## A search through crystals of space group R3m for a specific minimum optical phonon frequency

To find which of 12 crystals of space group R3m has a minimum optical phonon frequency of 36 cm⁻¹ within 3 cm⁻¹, I calculated the minimum optical phonon frequency for one candidate at a time with PET-OMat-S in UPET.

Previous calculations have already provided the bulk modulus of all candidates, as shown here:

```
candidate	bulk modulus (GPa)
Hf2CoNiSi2	152.1
Zn2Ga2C3	122.8
MgZn4Te5	39.3
B4SbAsP2	129.4
CuHgTeS	50.0
Zr3CN	162.1
Hf2Nb2N3	222.2
Al3In2Sb4P	46.1
Si3Ge4Sn3	53.6
Ga7Sb6P	46.5
In2Ni3PBr	68.8
Zn5Te4S	44.6
```

A rule of thumb from earlier work on crystals of space group R3m: where the bulk modulus is higher, the minimum optical phonon frequency is mostly higher. This guides the choice here.

1. The first candidate is Ga7Sb6P, and its minimum optical phonon frequency comes out at 26 cm⁻¹.
2. We are below the target, so I chose In2Ni3PBr, which has a higher bulk modulus (68.8 GPa). The calculation gives 79 cm⁻¹.
3. A straight line through the last two results puts the target at a bulk modulus of about 50.7 GPa. Of the remaining candidates, CuHgTeS comes nearest (50.0 GPa), and it gives 24 cm⁻¹.
4. Drawing a straight line through the last two points, the target sits near a bulk modulus of 54.1 GPa. The closest remaining crystal is Si3Ge4Sn3, at 53.6 GPa, which gives 38 cm⁻¹.

So this crystal is the one, found after four runs.